We want to find the biaxial strain in the (001) plane at which Ta3NbO10 (Amm2) has a strain normal to the plane of −0.498 %, within 0.100 %. The runs are done with SevenNet-l3i5 in SevenNet 0.13.0. Keep in mind that calculations are available only at -1.6, -0.8, +0.8 and +1.6 %, so the answer has to be one of these settings.

The calculation at +1.6 % comes out at −1.103 %. So far the result is too low. Recall that a crystal that is stretched in a plane usually gets thinner across it. Following that, we try +0.8 % next and obtain −0.556 %. The target is met within the tolerance, and the search is complete.